# Finding a crystal with a target mean nearest-neighbour distance among crystals of space group Cm

Which of 11 crystals of space group Cm has a mean nearest-neighbour distance of 2.6300 Å, within 0.0300 Å? We calculate the mean nearest-neighbour distance for one candidate at a time, with PBE in VASP.

Here are the candidates with their known mean atomic mass:

```
candidate	mean atomic mass (u)
ZrHf5C3N3	88.48
Ta2Nb4AsP5	80.28
ZrHfC2	73.43
YSc2In3N6	50.61
SiGeSN2	32.16
Cd4Te3Se	113.93
Zn3Hg2Te3Se2	113.81
Si7GeSn3C3	47.24
Mg2CdHgTe4	109.00
Li4SiGeS6	26.74
Mg2CdO3	34.84
```

Earlier results for crystals of space group Cm show that those with a higher mean atomic mass mostly have a larger mean nearest-neighbour distance. We use this to guide the choice.

The first candidate is Li4SiGeS6, with a mean nearest-neighbour distance of 2.2444 Å. This lies below the target. A crystal with a higher mean atomic mass comes next, namely ZrHfC2 (73.43 u), and the result is 2.3295 Å. Too low. We pick a crystal with a higher mean atomic mass, Zn3Hg2Te3Se2 (113.81 u), and get 2.6350 Å. That matches 2.6300 Å closely enough, and we have found our crystal.